### Volume per atom needed to reach a target band gap for AlN (zinc blende)

Using VASP 6.6.1 with B3LYP, we look for the volume per atom at which the band gap of AlN (zinc blende) comes to 5.90 eV, to within 0.01 eV. Sampling is restricted to 9.792, 10.001, 10.209, 10.626, 10.833 and 11.042 Å³, with nothing in between.

With 9.792 Å³ as the starting point, the value is 5.97 eV. Starting from an extreme setting gave a value that was too high. That leaves settings on one side only, and 10.001 Å³ comes next, with a result of 5.93 eV. By a linear estimate, the target lies at about 10.16 Å³. Running at the nearest setting, 10.209 Å³, yields 5.90 eV. The target of 5.90 eV is met within the tolerance, and the search is complete after three runs.